The aim here is to find the biaxial strain in the (100) plane at which Co3Ni3Cu2 (Pmm2) attains a volume per atom of 11.514 Å³, to within 0.020 Å³. The volume per atom is computed with EAM in LAMMPS. No settings other than -1, 0, +1 and +2 % were considered in the runs.

At 0 %, the initial run returns 11.201 Å³. The current value is too low, and the physics offers a clear guide here: stretching a crystal usually gives it more volume. Following this, the search turns to +1 %, where the value is 11.351 Å³. A linear estimate from the last two results places the target near +2.1 %. We therefore run at +2 %, the closest available setting, and obtain 11.511 Å³. This meets the target of 11.514 Å³ within the tolerance, which concludes the search after three runs.